# Tuning the Fermi velocity of MoN (NiAs type) by biaxial strain in the (11-20) plane

The biaxial strain in the (11-20) plane giving MoN (NiAs type) a Fermi velocity of 6.99 ×10⁵ m/s (within 0.02 ×10⁵ m/s) is sought. Each run uses r2SCAN in VASP 6.6.1. Runs are available only at 0, +0.75, +1.5 and +2.25 %.

Initial setting 0 %, result 7.11 ×10⁵ m/s. Result of the first run is above the target. That run already sat at the limit of the range, so the search can only move one way. +1.5 % gives 6.86 ×10⁵ m/s.

From a linear fit to the last two runs, target near +0.72 %. Closest setting +0.75 % gives 6.99 ×10⁵ m/s. This is within the tolerance around the target of 6.99 ×10⁵ m/s, so the search ends here after three runs.

All runs described above, in the order they were made:

\begin{tabular}{lr}
\hline
strain (\%) & mean Fermi velocity (×10⁵ m/s) \\
\hline
0 & 7.11 \\
1.5 & 6.86 \\
0.75 & 6.99 \\
\hline
\end{tabular}